### Finding the pressure that gives ZrSnSe4 (Cmmm) the right volume per atom

To settle which pressure yields a volume per atom of 25.90 Å³ for ZrSnSe4 (Cmmm), within 0.10 Å³, a series of PBEsol calculations was run in VASP. Because runs can only be performed at 0, 1.5, 3, 4.5 and 6 GPa, the question comes down to choosing among these settings.

Starting at 0 GPa, the calculation returns 26.56 Å³.

So far the result is too high. Physics offers a guide here: pressure lowers the volume per atom. Following that hint, the next run uses 1.5 GPa and yields 25.96 Å³. That is within the tolerance, so the search ends there, after two runs.